The question is at which biaxial strain in the (010) plane the strain normal to the plane of Mo2Te3S (Imm2) reaches -0.44 %, within 0.05 %. I answered it with r2SCAN+rVV10 calculations in VASP 6.6.1. Keep in mind that I can only compute at -1, -0.5, +0.5 and +1 %.

My first run was at -0.5 %, which gives 0.27 %. The current value is too high. I went to +0.5 % because a crystal that is stretched in a plane usually gets thinner across it, and that run returned -0.27 %. From a linear estimate on the last two runs, the target should be at about +0.81 %. I went with +1 %, the nearest option, and it gives -0.54 %. Neither +0.5 % nor +1 % is within the tolerance, although -0.44 % lies between their results and there is no setting in between. +1 % is the closest, giving -0.54 %. Linear interpolation gives about +0.81 % for the target.

If it helps, all the runs mentioned above are collected below, oldest first.

```json
[
  {"strain (%)": -0.5, "normal strain (%)": 0.27},
  {"strain (%)": 0.5, "normal strain (%)": -0.27},
  {"strain (%)": 1, "normal strain (%)": -0.54}
]
```